The question was which biaxial strain in the (10-10) plane brings the minimum direct gap of GaN (wurtzite) to 1.980 eV, give or take 0.020 eV. I answered it with AM05 runs in SIESTA 5.4.2. I didn't relax the structures with the method used here. They had been relaxed with r2SCAN beforehand. Keep in mind that the settings are limited to -2, -1, 0, +1 and +2 %.

At −1 %, the result was 2.046 eV.

The value was too high. With one point I didn't know the direction, so I tried 0 %. That gave 1.973 eV.

This lies within the tolerance of the target. The search took two runs.